### Selection of crystals of four elements by minimum optical phonon frequency

Which of 12 crystals of four elements has a minimum optical phonon frequency of 35.62 cm⁻¹, within a tolerance of 2.00 cm⁻¹? To answer this, the minimum optical phonon frequency is computed for each candidate in turn with LDA in CP2K. The volumes per atom of the candidates are known from previous calculations and are given below.

| candidate | structure | volume per atom (Å³) |
|---|---|---|
| SbAsTe2Se | P2_1/m | 27.5 |
| Al2GaSb2P | P3m1 | 25.2 |
| Ga4Te2SeS | P3m1 | 25.7 |
| AlGaSbAs | R3m | 25.3 |
| ScAl2GaN4 | P3m1 | 11.3 |
| Zn2CdTe2Se | Cm | 27.2 |
| CdPb2Te2S | P-3m1 | 27.6 |
| Al2CdSnO6 | P-3m1 | 11.1 |
| AlGaInSb3 | P3m1 | 29.9 |
| Al2GaAs2P | I-4m2 | 21.5 |
| MnBi2Te2Se2 | R-3m | 27.2 |
| Cu2ZnSnSe4 | I-4 | 22.1 |

For crystals of four elements, the minimum optical phonon frequency has been found in most cases to decrease as the volume per atom increases, which informs the selection of the next candidate.

For ScAl2GaN4, the first candidate, the minimum optical phonon frequency is found to be 96.05 cm⁻¹. Since the value exceeds the target, the search turns to a crystal with a larger volume per atom, namely CdPb2Te2S (27.6 Å³). The result is 50.31 cm⁻¹. As the result is too high, AlGaInSb3 is chosen next, its volume per atom of 29.9 Å³ being larger. It produces 34.34 cm⁻¹. The value lies within the tolerance of the target, and the crystal sought has been identified after three runs.